Search for a target change in volume per atom among cadmium-doped crystals

Target: a change in volume per atom of 3.025 % (tolerance 0.070 %) among 9 cadmium-doped crystals. I run BEEF-vdW in VASP 6.6.1 on one candidate after another.

For each candidate the distance to the site's neighbours is already known from earlier calculations, as follows.

| candidate | crystal structure | defect | mean distance to neighbours (Å) |
|---|---|---|---|
| AlNi | CsCl type | Cd-doped, cell of 32 atoms | 2.67 |
| Ti | hcp | Cd-doped, cell of 36 atoms | 2.94 |
| Fe | fcc | Cd-doped, cell of 27 atoms | 2.64 |
| AlNi7 | Fm-3m | Cd-doped, cell of 32 atoms | 2.60 |
| Al2Pt | antifluorite | Cd-doped, cell of 24 atoms | 2.71 |
| TiAlCu2 | Heusler | Cd-doped, cell of 32 atoms | 2.71 |
| SiO2 | P3_221 | Cd-doped, cell of 54 atoms | 2.11 |
| GaFe3 | Cu3Au type | Cd-doped, cell of 32 atoms | 2.67 |
| CoSi2 | fluorite | Cd-doped, cell of 48 atoms | 2.64 |

My choice follows earlier results for cadmium-doped crystals, in which a larger distance to the site's neighbours mostly came with a smaller change in volume per atom.

First candidate: Cd-doped AlNi7. Its change in volume per atom comes out as 2.015 %.

Too low. I switch to a smaller distance to the site's neighbours, choosing Cd-doped SiO2 at 2.11 Å: 3.033 %.

This is the crystal sought. Search finished after two runs.